Question: at which biaxial strain in the (100) plane does the minimum direct gap of Mg3CdF8 (Cmmm) reach 6.170 eV, within 0.010 eV? We answer this with r2SCAN calculations in VASP. The geometries come from an earlier relaxation with PBEsol. The list of possible settings is fixed: -1.5, 0, +1.5 and +3 %. Runs at other settings are not possible.

We start at 0 %. The result is 6.139 eV.
Too low so far. We do not yet know which way to move, so we test +3 %. This gives 5.877 eV.
That step moved away from the target. Going the other way, we try -1.5 %. This gives 6.172 eV.
That is close enough to 6.170 eV. We stop after three runs.